**Finding the pressure at which IrO2 (rutile) reaches a target maximum zone-centre phonon frequency without LO shift**

Which pressure gives IrO2 (rutile) a maximum zone-centre phonon frequency without LO shift of 789.4 cm⁻¹, within 3.0 cm⁻¹? Runs with PBEsol in VASP 6.6.1 are carried out until this is settled. Each run must use one of the following settings: 0, 3, 6, 9 and 12 GPa.

Starting at 0 GPa, the value comes out as 758.5 cm⁻¹.
An extreme setting was tried first. Its result falls short of the target, which leaves settings on one side only. Next: 6 GPa, with 787.5 cm⁻¹.
This agrees with the target of 789.4 cm⁻¹ within the tolerance, which concludes the search after two runs.